Using PET-OMAD-S in UPET, we calculate the shear modulus of 13 crystals that contain nitrogen one at a time until we find one at 118.51 GPa, within 6.00 GPa. Earlier calculations already give the formation energy for every candidate. These values are collected here.

| candidate | formation energy (eV/atom) |
|---|---|
| Cu2IN (C2) | 0.30 |
| AlB3N4 (P-43m) | −1.11 |
| GaIn4N5 (Imm2) | −0.10 |
| YTi3N4 (Pm-3m) | −1.74 |
| SiGePbN4 (I2_12_12_1) | −0.06 |
| ZrTaN2 (P-6m2) | −1.65 |
| TiNb2N3 (P-6m2) | −1.46 |
| Ti3Nb2CN4 (R3m) | −1.47 |
| YAlGaInN4 (Cm) | −0.78 |
| GaAlN2 (Cm) | −1.05 |
| YAl2InN4 (C2/m) | −0.98 |
| Ti8V2C3N3 (P3m1) | −1.06 |
| Al4Ga2As5N (P3m1) | −0.30 |

Among crystals that contain nitrogen, a higher formation energy has mostly gone together with a lower shear modulus in earlier results. That trend helps decide which candidate to try next.

For the first candidate, ZrTaN2, the result is 151.88 GPa.

Too high. We therefore moved to a higher formation energy and took TiNb2N3, with −1.46 eV/atom. It yields 174.25 GPa.

For TiNb2N3 the value went the wrong way, which shows that the formation energy alone does not decide the outcome. Since the value is too high, we picked YAl2InN4, which has a higher formation energy of −0.98 eV/atom. The result is 116.54 GPa.

This crystal is the one we were looking for, so the search stops here.